Setting the volume per atom of WMoTe4 (P-6m2) by variation of strain along [1-100] under uniaxial stress

The aim is to find the strain along [1-100] under uniaxial stress that brings the volume per atom of WMoTe4 (P-6m2) to 26.593 Å³, within a tolerance of 0.020 Å³. The calculations are carried out with rVV10 in the unnamed plane-wave code. It should be recorded that runs were possible at -1.6, -0.8, 0, +0.8 and +1.6 % and at no other settings.

At -1.6 %, the result was 26.366 Å³. The present result is too low, and because stretching a crystal usually gives it more volume, the appropriate side of the range is clear. The next run, at -0.8 %, returned 26.484 Å³. A straight line through the last two runs reaches the target at about -0.06 %. The nearest available setting, 0 %, gave 26.604 Å³. The result agrees with the target of 26.593 Å³ within the tolerance, so no further runs are needed. The search took three runs.